For Ga2PN (P4/mmm), find the biaxial strain in the (001) plane at which the volume per atom comes to 13.46 Å³ within 0.04 Å³. Each run is a calculation with OFR2 in VASP. Results can be obtained for -2.4, -1.2, 0, +1.2 and +2.4 %, and for no other settings.

Starting at 0 %, the result is 13.25 Å³.

Next step: +1.2 %, chosen because the value is too low and stretching a crystal usually gives it more volume. This run gives 13.48 Å³. Since this lies within the tolerance of the target value, no further runs are needed.